The mean nearest-neighbour distance of MnRuAs (P-62m) should come to 2.4893 Å (tolerance 0.0010 Å). The pressure is varied, and each setting is calculated with PBEsol in VASP. Calculations are limited to 0, 1.5, 3, 4.5 and 6 GPa.

At 6 GPa the result is 2.4670 Å. Pressure usually brings the atoms closer together. With the value too low, that points to 4.5 GPa as the next setting. Result: 2.4722 Å. Drawing a straight line through the two latest results points to roughly -0.4 GPa. At 0 GPa, the nearest setting, the value is 2.4892 Å. Target reached, and the search ends after three runs.